Thickness of a film with (10-10) faces as a handle on the mean nearest-neighbour distance of MgTe (NiAs type)

Here's the question: at which thickness of a film with (10-10) faces does the mean nearest-neighbour distance of MgTe (NiAs type) reach 2.926 Å, to within 0.001 Å? We answer it with r2SCAN calculations in VASP 6.6.1. Before guessing, remember that the setting can only be 7.2, 10.9, 14.5 and 18.1 Å, because those are the runs we are able to do.

We start at 18.1 Å and get 2.936 Å. Look at where we started: an end of the range, and the value was already too high. Only one direction is left, so we go to 14.5 Å, which gives 2.929 Å. Still short of the target after that step, so the next run goes further, to 10.9 Å. It gives 2.926 Å. Here the result is inside the tolerance, and the search is done after three runs.